Matching a target maximum zone-centre phonon frequency without LO shift within a set of crystals of space group C2/m that contain iridium

Our question is which of 10 crystals of space group C2/m that contain iridium has a maximum zone-centre phonon frequency without LO shift of 332.84 cm⁻¹, allowing a tolerance of 20.00 cm⁻¹. We calculate the maximum zone-centre phonon frequency without LO shift with PET-OMat-S in UPET 0.3.1, one candidate after another.

The following table lists the candidates together with their mean atomic mass, which is already known.

<table>
<tr><th>candidate</th><th>mean atomic mass (u)</th></tr>
<tr><td>Hf4CoIr7</td><td>176.54</td></tr>
<tr><td>Zr4CoIr7</td><td>147.45</td></tr>
<tr><td>HfIrMo2O8</td><td>57.55</td></tr>
<tr><td>Ti4CoIr7</td><td>133.00</td></tr>
<tr><td>Co3IrSi8</td><td>49.47</td></tr>
<tr><td>Al3Rh2Ir</td><td>79.83</td></tr>
<tr><td>TaIr5</td><td>190.34</td></tr>
<tr><td>HfIrRu2O8</td><td>58.40</td></tr>
<tr><td>Mn2PtIr</td><td>124.29</td></tr>
<tr><td>CoIr2Ru3</td><td>124.43</td></tr>
</table>

For crystals of space group C2/m that contain iridium, earlier results suggest that a higher mean atomic mass usually goes together with a lower maximum zone-centre phonon frequency without LO shift. This gives us a useful hint about which candidate to try next.

The first candidate is TaIr5, and the calculation gives a maximum zone-centre phonon frequency without LO shift of 170.60 cm⁻¹. Since the result is too low, the next candidate should have a lower mean atomic mass. Zr4CoIr7, at 147.45 u, gives 270.38 cm⁻¹. A linear estimate from the last two results gives a mean atomic mass of about 120.60 u. The closest remaining candidate is Mn2PtIr, at 124.29 u. The result is 270.86 cm⁻¹. That falls short of the target, so we move to a lower mean atomic mass and calculate Al3Rh2Ir (79.83 u). The result is 340.37 cm⁻¹. So this is the crystal we were looking for, with a result close enough to 332.84 cm⁻¹. The search took four runs.